We sought, among 13 crystals of space group I4/mmm, a crystal with a density of 15.4 g/cm³ to within 0.4 g/cm³. Candidates were calculated one after another with PET-OMat-S using UPET.

The mean atomic mass of each candidate is already known and is listed below.

| candidate | mean atomic mass (u) |
|---|---|
| Cs3RbCl4 | 78.2 |
| CoCu2 | 62.0 |
| Ta4NbC5 | 87.7 |
| Sc2AgS4 | 46.6 |
| NbVGa2Pb4O12 | 65.2 |
| Ba2GeO4 | 58.8 |
| InAu3 | 176.4 |
| Ti2Pd | 67.4 |
| NiAgRh2 | 93.1 |
| ZnFeRuGe | 73.7 |
| Sr2MnS4 | 51.2 |
| SrTa2Bi2O9 | 72.2 |
| Mg2ZnO3 | 27.0 |

Earlier results establish a tendency within crystals of space group I4/mmm: those with a higher mean atomic mass mostly have a higher density. The candidates were chosen with this in mind.

We began with ZnFeRuGe, for which the density is 9.2 g/cm³. As the result falls short of the target, we turned to a crystal with a higher mean atomic mass, namely NiAgRh2 (93.1 u), which yields 10.9 g/cm³. With the value below the target, the search moved to InAu3, a crystal with a higher mean atomic mass (176.4 u), which gives 15.5 g/cm³. This agrees with the target of 15.4 g/cm³ within the tolerance, so this crystal is the one sought, identified after three runs.